The question for Si3Ge3N8 (Imm2) is this: at which biaxial strain in the (001) plane does its minimum direct gap come to 3.885 eV, within 0.009 eV? Calculations with GLLB-SC in GPAW 26.7.0 will tell us. Before these calculations were made, the crystal structures had been relaxed with a different method, PBE. The calculations, however, can be carried out only at -2, -1, 0, +1 and +2 %, so any answer has to come from among these settings.

The search opens with a run at 0 %, which gives 3.807 eV.

This is too low, and a single run does not tell us which way to move, so we make a second run at −2 %. It gives 3.883 eV.

Since this is within the tolerance of the target, the search ends at this point.